Which of 13 crystals of space group P3m1 that contain oxygen has an elastic constant C44 of 52 GPa, to within 2 GPa? Each candidate is calculated in turn with MACE-MPA-0 in MACE.

The candidates and their formation energy, taken from earlier calculations, are shown below.

| candidate | formation energy (eV/atom) |
|---|---|
| Mg4HfGeO8 | −2.68 |
| Mg3Zn3Cd2O8 | −1.88 |
| MgHgO2 | −1.49 |
| MgZn3O4 | −1.87 |
| Zn3CuO4 | −1.30 |
| CdCu3O4 | −0.66 |
| MgCuO2 | −1.66 |
| LaGdO3 | −3.58 |
| La5YO9 | −3.59 |
| LuScAl2O6 | −3.28 |
| CaZn2CdO4 | −1.75 |
| La2LuScO6 | −3.55 |
| MgCd3O4 | −1.51 |

Among crystals of space group P3m1 that contain oxygen, a higher formation energy has mostly gone with a lower elastic constant C44 in earlier results. The search uses this to pick the next candidate.

The search starts with MgZn3O4, which gives 38 GPa.

The result falls short of the target, so a crystal with a lower formation energy is needed. LuScAl2O6, with −3.28 eV/atom, gives 24 GPa.

Contrary to the rule of thumb, LuScAl2O6 takes the value further from the target. Evidently the formation energy is not the only factor. As the result is too low, the search moves to a lower formation energy, choosing La5YO9 (−3.59 eV/atom). This gives 58 GPa.

Drawing a straight line through the two latest results gives a formation energy of about −3.54 eV/atom. La2LuScO6, with −3.55 eV/atom, is the nearest of those remaining and gives 42 GPa.

As the result is too low, the search moves to a lower formation energy, choosing LaGdO3 (−3.58 eV/atom). This gives 52 GPa.

This crystal is therefore the one that was looked for, and no further candidates need checking.